# Finding a crystal with the required minimum direct gap among crystals that contain germanium

Problem: which of the 10 crystals that contain germanium has a minimum direct gap of 0.726 eV, to within 0.100 eV? The minimum direct gap is calculated with RPBE in PySCF, one candidate at a time. The crystal structures had previously been relaxed with PBEsol.

Each candidate's mean atomic mass is already available and is listed here.

```
candidate         structure  mean atomic mass (u)
TiGeO3     cubic perovskite                    34
GeS                     R3m                    52
Si3Ge5                   Pm                    56
GeSnO4                 Cmmm                    43
SiGe                   Pmma                    50
ZrTiGe2O6              P4mm                    38
GeO2                 P6_322                    35
Si5Ge3                 Pmm2                    45
SiGe5N8                  Pm                    36
SiGe5                  P3m1                    65
```

For crystals that contain germanium, earlier results show the minimum direct gap is mostly smaller where the mean atomic mass is higher. That points the way. The calculation for SiGe, taken first, gives 0.601 eV. The result is too low, so a crystal with a lower mean atomic mass comes next: Si5Ge3, with a mean atomic mass of 45 u. It gives 0.667 eV. That is close enough to the target, so this crystal is the answer.